Our target is a band gap of 3.4 eV, within 0.1 eV, among 13 crystals of space group R3. Candidates are calculated one at a time with PBE0 in VASP. All structures were taken from an earlier relaxation with PBE. For guidance we list the known mean atomic mass of each candidate:

| candidate | mean atomic mass (u) |
|---|---|
| LiTi2SbO6 | 32.04 |
| ScIn3O6 | 48.54 |
| LuFeBi2O6 | 74.48 |
| Al5BN6 | 19.15 |
| ScAl3O6 | 22.19 |
| Sc2AlInO6 | 32.77 |
| KNaNb2O6 | 34.39 |
| ScAl2GaO6 | 26.46 |
| TaNbCu2O6 | 49.69 |
| Al3GaO6 | 24.67 |
| Na3PH6O7 | 12.82 |
| GaIn3O6 | 51.02 |
| ScGa3O6 | 35.01 |

Earlier results for crystals of space group R3 show that those with a higher mean atomic mass mostly have a smaller band gap, and we use this to guide the choice among them. The first candidate is ScAl2GaO6, with a band gap of 7.0 eV. Since the value is too high, the next candidate should have a higher mean atomic mass. We chose GaIn3O6, with 51.02 u, and found 3.4 eV. This is close enough to 3.4 eV to satisfy the tolerance, and we take this crystal as the result.